# Locating a wanted elastic constant C12 among crystals that contain carbon

This section seeks, among 12 crystals that contain carbon, a crystal whose elastic constant C12 equals 73 GPa to within 6 GPa, with each candidate calculated in turn using r2SCAN as implemented in the unnamed code. The volume per atom of each candidate, known from earlier calculations, is listed in the following table.

| candidate | structure | volume per atom (Å³) |
|---|---|---|
| Zr2HfC | P6_3/mmc | 18.50 |
| HfNb3C2N2 | P-6m2 | 11.17 |
| ZrHfCO | P4/mmm | 12.28 |
| TiC | zinc blende | 13.13 |
| Nb2VCN2 | P-6m2 | 10.33 |
| Zr2HfCN2 | P-3m1 | 12.28 |
| NbMoCN | P3m1 | 10.65 |
| NbC | NiAs type | 11.22 |
| Nb4GeC3 | P-43m | 16.29 |
| HfTi2CN2 | P-3m1 | 10.52 |
| Ti3SiC2 | P6_3/mmc | 12.01 |
| Si3C | P-4m2 | 14.70 |

Among crystals that contain carbon, a larger volume per atom has mostly gone together with a lower elastic constant C12 in earlier results, which provides a guide for the search. The first crystal calculated is Nb2VCN2, which gives 200 GPa. Because the value exceeds the target, Si3C is tried next, since its volume per atom of 14.70 Å³ is larger. It returns 75 GPa. The search concludes with Si3C, which reaches 75 GPa and so meets the target of 73 GPa after two runs.